## Finding a target Debye temperature among crystals with the hcp structure

The goal is a Debye temperature of 133 K, within 20 K. The candidates are 14 crystals with the hcp structure. We calculate them one after the other with MACE-MPA-0, using MACE 0.3.16. Earlier calculations give the volume per atom of each candidate. The table lists them.

<table>
<tr><th>candidate</th><th>volume per atom (Å³)</th></tr>
<tr><td>Sn</td><td>27.5</td></tr>
<tr><td>Hf</td><td>22.4</td></tr>
<tr><td>Au</td><td>18.1</td></tr>
<tr><td>Ni</td><td>10.9</td></tr>
<tr><td>Sc</td><td>24.3</td></tr>
<tr><td>Cu</td><td>12.0</td></tr>
<tr><td>Tc</td><td>14.7</td></tr>
<tr><td>Os</td><td>14.2</td></tr>
<tr><td>Ru</td><td>13.9</td></tr>
<tr><td>Mg</td><td>22.8</td></tr>
<tr><td>Ag</td><td>18.0</td></tr>
<tr><td>Be</td><td>7.8</td></tr>
<tr><td>Zn</td><td>15.2</td></tr>
<tr><td>Co</td><td>10.9</td></tr>
</table>

This rule holds for crystals with the hcp structure in earlier results: if the volume per atom is larger, the Debye temperature is mostly lower. It guides the search.

The first candidate is Tc. The calculation gives 384 K.

This is too high. So we pick a crystal with a larger volume per atom: Au, with 18.1 Å³. It gives 145 K.

The search ends here, after two runs. This is the crystal we looked for.